Setting the biaxial strain in the (001) plane to reach a chosen mean nearest-neighbour distance in Al7Ni (C2/m)

We want to find the biaxial strain in the (001) plane at which the mean nearest-neighbour distance of Al7Ni (C2/m) reaches 2.6534 Å, within 0.0020 Å. We answer this with calculations using PBEsol in the unnamed code. Only the following settings are possible for the runs: -2.25, -1.5, -0.75 and 0 %.

The first run is at 0 %. It gives 2.6655 Å. The result was too high, so the setting had to change. From physics, stretching a crystal usually moves its atoms apart. This points to -1.5 %, which gave 2.6493 Å. Since the target is between the values at -1.5 % and 0 %, we run at -0.75 %. This gives 2.6583 Å. -1.5 % and -0.75 % are neighbouring settings. Their results enclose the target of 2.6534 Å. Still, both miss the tolerance. The nearer result is for -1.5 %, at 2.6493 Å. A straight line between them meets the target at about -1.16 %.

Here are all the runs, from first to last.

```
strain (%)  mean nearest-neighbour distance (Å)
0                                        2.6655
-1.5                                     2.6493
-0.75                                    2.6583
```